Using PBEsol in VASP 6.6.1, we calculate the density of states near the Fermi level of 14 crystals of space group Pmmm one at a time until one reaches 0.76 states/eV per atom, within 0.03 states/eV per atom.

Earlier calculations provide the volume per atom for all of the candidates, summarised in the table that follows.

\begin{tabular}{lr}
\hline
candidate & volume per atom (Å³) \\
\hline
MnFeNiPt & 12.256 \\
TiPtSi2 & 13.929 \\
CoNi2Pt & 11.708 \\
InNiAu2 & 16.087 \\
Al5Ru & 14.928 \\
CdHg2SnS4 & 20.894 \\
Nb3Ru4Mo & 15.229 \\
CoNiPdPt & 12.766 \\
Al5W3 & 14.983 \\
Nb4AlGa3 & 16.128 \\
NbCoCuAg & 13.838 \\
Ti4AlGa3 & 15.273 \\
MnZnNiRh & 12.492 \\
Hf2SiGe & 17.647 \\
\hline
\end{tabular}

For crystals of space group Pmmm, earlier results indicate that the density of states near the Fermi level is mostly lower where the volume per atom is larger. This relation helps in choosing which candidate to try. A first calculation on Nb3Ru4Mo yields 1.21 states/eV per atom. Being above the target, this result leads us to Hf2SiGe, which has a larger volume per atom of 17.647 Å³. The calculation returns 0.45 states/eV per atom. A straight line through the last two results puts the target at a volume per atom of about 16.661 Å³. Among the remaining candidates, Nb4AlGa3 comes nearest, at 16.128 Å³, and it gives 0.54 states/eV per atom. Since the value is too low, we move to a crystal with a smaller volume per atom, namely Ti4AlGa3 at 15.273 Å³. Its result is 0.77 states/eV per atom. Since this result falls within the tolerance, this is the crystal that was sought, found after four runs.